To find which of 10 crystals of three elements had a transverse speed of sound of 2.176 km/s (tolerance 0.040 km/s), I calculated the transverse speed of sound candidate by candidate using MACE with MACE-MPA-0.

The table below lists the volume per atom of each candidate, taken from earlier calculations.

```
candidate	volume per atom (Å³)
Al6Co5Rh (P4/mmm)	11.923
SnSO (P2_13)	15.966
Zn2TeSe (P2)	24.001
PrMg2Cd (Heusler)	24.094
La3YCl12 (P-6)	26.675
Mg3Te2Se (P3m1)	31.791
ZrRuN2 (P4/mmm)	11.102
HgPt3O6 (Cmmm)	12.433
Ti3AuC (Pm-3m)	14.343
Fe2PdPt (Pmmm)	14.073
```

Earlier results for crystals of three elements showed that those with a larger volume per atom mostly had a lower transverse speed of sound, so I used that to guide the choice.

My first pick was Mg3Te2Se, with a result of 1.967 km/s. Too low, so I moved to a smaller volume per atom and tried La3YCl12, whose volume per atom is 26.675 Å³. The result was 2.179 km/s. With this crystal inside the tolerance, the search was complete after two runs.